### The mean nearest-neighbour distance of ZrNbTe2S2 (single layer) and the biaxial strain in its plane that delivers it

Calculations with PBEsol, run in VASP, are used to find the biaxial strain in its plane that brings the mean nearest-neighbour distance of ZrNbTe2S2 (single layer) to 2.5971 Å, allowing 0.0010 Å either way. Any answer has to come from a short list, since runs are available at -2.4, -1.2, 0, +1.2 and +2.4 % and nowhere in between.

The opening run is made at 0 % and returns 2.5949 Å. At this point the value is too low. It is well established that stretching a crystal usually moves its atoms apart, so +2.4 % is the sensible next step. It gives 2.6056 Å.

With the target caught between the runs at 0 % and +2.4 %, the natural next step is +1.2 %, between the two, which yields 2.6002 Å. The target of 2.5971 Å falls in the gap between two neighbouring settings, 0 % and +1.2 %, and neither result is within the tolerance. The search therefore stops with 0 % as the closest, at 2.5949 Å. Drawing a straight line between the two results suggests the target would be met at about +0.5 %.